Sought is the pressure that brings the mean nearest-neighbour distance of SiS2 (P3_221) to 2.1294 Å, to within 0.0009 Å, as calculated with HSE06 in the unnamed code. Only the following settings are available: 0, 1.5, 3 and 4.5 GPa.

To begin, 3 GPa is tried, giving 2.1238 Å. Next step: 0 GPa, chosen because the value is too low and pressure usually brings the atoms closer together. This run gives 2.1365 Å.

Drawing a straight line through the last two results puts the target at about 1.7 GPa, so 1.5 GPa is run next and gives 2.1297 Å. This is within the tolerance, so the search ends here.